# Share of Ga replaced by In as a control on the lattice parameter a of GaCuO2 (R-3m)

We want the lattice parameter a of GaCuO2 (R-3m) at 3.2954 Å, within 0.0200 Å. Calculations with PET-OMAD-S in UPET tell us which share of Ga replaced by In achieves this. We restrict the search to 0, 33.3, 66.7 and 100 %, since these are the only settings at which a run is possible.

At 33.3 %, our first run yields 3.0797 Å.

We fall short of the target, but one point does not tell us which way to move. A second run at 100 % gives 3.3080 Å.

The result matches 3.2954 Å within the tolerance, which ends the search.